### Selecting from crystals that contain calcium by formation energy

With LDA in SIESTA 5.4.2, the formation energy of 13 crystals that contain calcium is calculated in turn to find one within 0.10 eV/atom of -2.12 eV/atom.

Earlier calculations give the volume per atom of each candidate:

| candidate | volume per atom (Å³) |
|---|---|
| CaAs2C (R-3m) | 28.12 |
| CaMg2SbN (P4/mmm) | 17.88 |
| CaMg14Zr (P-6m2) | 22.36 |
| CaZr2PbO6 (I-42m) | 13.13 |
| CaMnO3 (Pnma) | 9.91 |
| Ca2MgPN (P4/mmm) | 17.87 |
| Ca3CS (Pm-3m) | 21.81 |
| Ca3MgSe4 (Imm2) | 28.48 |
| SrCaO2 (P-6m2) | 14.54 |
| CaMg14Nb (P-6m2) | 21.73 |
| CaLi2SiO4 (P-3m1) | 10.63 |
| Ca3PbO (Pm-3m) | 21.22 |
| CaInAs (P6_3/mmc) | 23.83 |

Among crystals that contain calcium, a larger volume per atom mostly goes with a higher formation energy, according to earlier results. The search uses this. The first result, for CaZr2PbO6, is -3.32 eV/atom. The value is too low, so Ca2MgPN is tried next for its larger volume per atom of 17.87 Å³. It gives -1.27 eV/atom. The last two results, joined by a straight line, suggest a volume per atom of about 15.90 Å³. Among the rest, SrCaO2 (14.54 Å³) is nearest. It gives -3.27 eV/atom. Of all three runs, the one closest to the goal was that of Ca2MgPN, at -1.27 eV/atom. By the results so far and the guiding rule, the crystal sought should have a volume per atom between 14.54 Å³ and 17.87 Å³, yet no candidate still untried lies there, and the search ends.